At which biaxial strain in the (001) plane does the maximum atomic spin moment of FeNi (P4/mmm) come to 2.510 μB, within 0.006 μB? Calculations with LDA (VWN), run in FLEUR MaX-R8.1, are used to settle this. The geometries entering the workflow had already been relaxed using PBEsol, not the method of the property calculations. Runs are possible only at the following settings: -1, 0, +1 and +2 %.

The search begins at 0 %, where the calculation gives 2.472 μB.

Because the result is too low and one run cannot tell which way to go, +1 % is tried as a second setting, giving 2.512 μB.

The value is close enough to the target, and the workflow ends the search at this point.

Interpolation between the runs gives about +0.95 % as the setting for exactly 2.510 μB.